This search varies the strain along [0001] under uniaxial stress for Al2GaInO6 (R3). The target is a band gap of 3.076 eV, give or take 0.002 eV. The calculations use PBEsol in Quantum ESPRESSO 7.5. Runs are possible only at -2.4, -1.2, 0, +1.2 and +2.4 %.

The search begins with a run at 0 %, which gives 3.053 eV. The value is too low. With one point the direction is unclear. At -1.2 %, the second run gives 3.070 eV. The last change was in the right direction. It was too small, so -2.4 % comes next. It yields 3.075 eV. This is close enough to the target of 3.076 eV. The search is complete.